The task is to find, among 15 sheets that contain chromium, one with a band gap of 0.44 eV, give or take 0.04 eV. Each candidate is calculated in turn with rVV10 in the unnamed plane-wave code.

Previous work has computed the mean nearest-neighbour distance for each candidate. The table collects these values.

```
candidate                              form  mean nearest-neighbour distance (Å)
CrGa2S4                        single layer                                2.329
CrSBr                          single layer                                2.451
Cr3InCl4O4                     single layer                                2.150
CrSiTe3                            2 layers                                2.558
CrW2MoO12                      single layer                                1.750
CrSe2         parallel, Se over a deeper Se                                2.511
CrCuBr4                            2 layers                                2.564
MnCrAl2Cl4O4                       2 layers                                2.049
CrTe2                              2 layers                                2.724
CrClO                              3 layers                                2.111
Cr2SiGeSe6                         2 layers                                2.411
Cr2SiGeTe6                         2 layers                                2.595
CrCoS2Br2                          2 layers                                2.380
VCr2Te4Se2                         2 layers                                2.596
VCrP2Se8                           2 layers                                2.310
```

For sheets that contain chromium, the mean nearest-neighbour distance and the band gap tend to move in opposite directions. Earlier results show that a larger mean nearest-neighbour distance mostly means a smaller band gap. The search follows that hint.

We start with CrSBr. The calculation gives 0.61 eV.

This is above the target. A candidate with a larger mean nearest-neighbour distance should help, and CrSiTe3 has one, at 2.558 Å. Its result is 0.55 eV.

That is too high, so the next candidate should have a larger mean nearest-neighbour distance. The choice is Cr2SiGeTe6, whose mean nearest-neighbour distance is 2.595 Å. It gives 0.43 eV.

That result is close enough to the target of 0.44 eV. The search ends with this crystal.